## Lattice parameter c of HgPbSe2 (P-4m2) as a function of share of Se replaced by Te

At which share of Se replaced by Te does the lattice parameter c of HgPbSe2 (P-4m2) come to 6.7215 Å, within 0.0200 Å? I used PBEsol calculations in VASP to find out. My runs can be set up at 0, 25, 50, 75 and 100 % and nowhere else.

I started at 100 %, which gives 7.1397 Å.

The first run was at an extreme setting and gave a value that was too high. Only settings on one side of it remain, so I continued with 75 %, which gives 6.9776 Å.

The linear estimate from the last two runs is about 36 %. I used 25 %, the nearest setting available, and it gives 6.7124 Å.

I accepted this value, since it lies within the tolerance, and made no further runs.